## Choice of thickness of a film with (110) faces to reach a specified mean nearest-neighbour distance for Ga2GeTe (I-42d)

The question addressed here is which thickness of a film with (110) faces gives Ga2GeTe (I-42d) a mean nearest-neighbour distance of 2.5042 Å, to within 0.0006 Å. Runs are carried out with r2SCAN in the unnamed plane-wave code. The set of permitted settings is limited to 4.2, 8.4, 12.6 and 16.8 Å, and any run must use one of these.

At 16.8 Å, the starting point, the result is 2.5057 Å. The first run was made at one end of the range of settings, and its value came out too high. Only settings on one side of it therefore remain, so 8.4 Å was run next, giving 2.5015 Å. The target therefore lies between the results at 8.4 Å and 16.8 Å, so the next run is at 12.6 Å, between the two. It gives 2.5041 Å. With this the target of 2.5042 Å is met to within tolerance, and no further runs are needed.